Ionisation energy as a selection criterion for films that contain oxygen

Calculations with PBE in the unnamed code are carried out on 14 films that contain oxygen, one at a time, to find one with an ionisation energy of 5.830 eV, within 0.200 eV. Values of the mean nearest-neighbour distance from earlier calculations are available for each candidate and are shown in the table below.

| candidate | crystal structure | film | mean nearest-neighbour distance (Å) |
|---|---|---|---|
| MgGeO3(001) | C2/m | 11.5 Å | 1.809 |
| SiGeO4(110) | C222_1 | 10.2 Å | 1.667 |
| Mg3Zn2O5(001) | Immm | 15.1 Å | 2.092 |
| HfNbO4(010) | Pmmn | 7.2 Å | 2.010 |
| BaSr2MgO4(11-20) | – | 8 Å, Mg at the surface | 2.192 |
| CaTiTeO2(11-20) | P3m1 | 5.5 Å | 2.118 |
| ZrGeO4(010) | Cmmm | 13.5 Å | 1.947 |
| MgSnO3(11-20) | R-3 | 5.3 Å | 2.015 |
| CaO(110) | rock salt | 13.7 Å | 2.320 |
| CO2(001) | P4_12_12 | 7.1 Å | 1.324 |
| YTaO4(010) | P2/c | 11.1 Å | 1.967 |
| Sr2ZrSnO6(100) | P4/mbm | 8.7 Å | 2.128 |
| SrTiO3(100) | I4/mcm | 5.6 Å | 1.973 |
| HfGeO4(100) | Cmmm | 9.9 Å | 1.922 |

Earlier results for films that contain oxygen show that those with a larger mean nearest-neighbour distance mostly have a lower ionisation energy. This relation is used to guide the choice of candidates. The search begins with YTaO4(010). Its ionisation energy is calculated to be 7.531 eV. Since the result exceeds the target, the next candidate should have a larger mean nearest-neighbour distance. Sr2ZrSnO6(100), at 2.128 Å, is selected and yields 5.920 eV. This is the crystal that was sought, and the search concludes here.